This part of the data set records a search for the uniaxial strain along z that brings the energy above the undeformed crystal of CdS (wurtzite) to 2.4 meV/atom, to within 0.3 meV/atom, using calculations with PBE in the unnamed plane-wave code. The settings available for runs are +0.6, +1.2, +1.8, +2.4 and +3 %, and each run uses exactly one of them.

The first run, at +0.6 %, gives 0.3 meV/atom. The value so far was too low, and since the energy rises as the crystal is deformed further, the search moved to +1.2 %, which gave 1.0 meV/atom. The previous step was in the right direction but too small. A run further on, at +1.8 %, returns 2.3 meV/atom. This is within the tolerance of the target, so the search ended here after three runs.